Which of these 11 crystals of space group Cmmm that contain nickel has a maximum atomic spin moment of 2.556 μB, within 0.090 μB? We calculate the maximum atomic spin moment one candidate at a time, using PBE in FLEUR MaX-R8.1. The crystal structures were relaxed beforehand with PBEsol. The table lists the density of states near the Fermi level for each candidate, from earlier calculations.

```
candidate	DOS within 0.2 eV of the Fermi level (states/eV per atom)
Fe4Co5Ni	0.9
FeNiF4	0.6
Co2NiPt3	1.1
Ni3Pd	1.6
CrNiF4	0.6
Co2NiRu3	1.2
Fe2Ni5Pt	0.8
Mn4Zn5Ni	0.6
Fe2NiPt	0.6
Fe2CoNi	1.0
Fe5Co4Ni	0.9
```

Guide for the choice: among crystals of space group Cmmm that contain nickel, a higher density of states near the Fermi level has mostly come with a smaller maximum atomic spin moment in earlier results. First candidate: Fe2NiPt. Its maximum atomic spin moment is 2.727 μB. Too high. Next is a crystal with a higher density of states near the Fermi level: Fe2Ni5Pt, at 0.8 states/eV per atom. It gives 2.925 μB. The result for Fe2Ni5Pt moved away from the target, against the rule of thumb. The density of states near the Fermi level does not decide alone. The search continues. As the value exceeds the target, a candidate with a higher density of states near the Fermi level is chosen, namely Fe4Co5Ni (0.9 states/eV per atom), which yields 2.588 μB. This is the crystal that was looked for. The search ends after three runs.